Calculations with PBE in SIESTA were made for one candidate after another, to find among 10 crystals of the Cu3Au type that contain palladium one with a lattice parameter a of 3.729 Å within 0.010 Å. The known values of mean atomic mass for the candidates were:

<table>
<tr><th>candidate</th><th>mean atomic mass (u)</th></tr>
<tr><td>Li3Pd</td><td>31.81</td></tr>
<tr><td>Pd3Rh</td><td>105.54</td></tr>
<tr><td>ScPd3</td><td>91.05</td></tr>
<tr><td>PdRh3</td><td>103.79</td></tr>
<tr><td>Pd3Pt</td><td>128.59</td></tr>
<tr><td>Au3Pd</td><td>174.33</td></tr>
<tr><td>LuPd3</td><td>123.56</td></tr>
<tr><td>Ni3Pd</td><td>70.62</td></tr>
<tr><td>FePd3</td><td>93.78</td></tr>
<tr><td>Fe3Pd</td><td>68.49</td></tr>
</table>

Among crystals of the Cu3Au type that contain palladium, a higher mean atomic mass had mostly gone with a larger lattice parameter a in earlier results, and the candidates were chosen accordingly. Calculation began with Au3Pd, whose lattice parameter a came out at 4.103 Å. The value lay above the target. Fe3Pd, with a lower mean atomic mass of 68.49 u, was calculated next and gave 3.730 Å. After two runs, Fe3Pd was found to meet the target of 3.729 Å, with 3.730 Å.